Selecting one of the crystals of space group P6/mmm that contain gold by its density of states near the Fermi level

The search covers 10 crystals of space group P6/mmm that contain gold. The goal is a density of states near the Fermi level of 0.21 states/eV per atom, within 0.01 states/eV per atom. Each candidate is calculated in turn with r2SCAN in the unnamed plane-wave code. The mean nearest-neighbour distance of each candidate is known from earlier calculations. The table lists it.

| candidate | mean nearest-neighbour distance (Å) |
|---|---|
| KAu2 | 2.9538 |
| CsAu2 | 3.0589 |
| ThAu2 | 2.9178 |
| NaAu2 | 2.8006 |
| BaAu5 | 2.9143 |
| RbAu5 | 2.8930 |
| In2Ni3Au | 2.5909 |
| SrGa2Au3 | 2.7806 |
| NbAu2 | 2.7088 |
| Ni3AuSn2 | 2.5936 |

The candidates are crystals of space group P6/mmm that contain gold. In earlier results for such crystals, a larger mean nearest-neighbour distance mostly went with a lower density of states near the Fermi level. This rule guides the search.

The search starts with Ni3AuSn2, whose density of states near the Fermi level is 0.56 states/eV per atom. The result is above the target, so a crystal with a larger mean nearest-neighbour distance comes next. This is RbAu5, with 2.8930 Å. Its result is 0.21 states/eV per atom. This crystal meets the target of 0.21 states/eV per atom. The search stops here.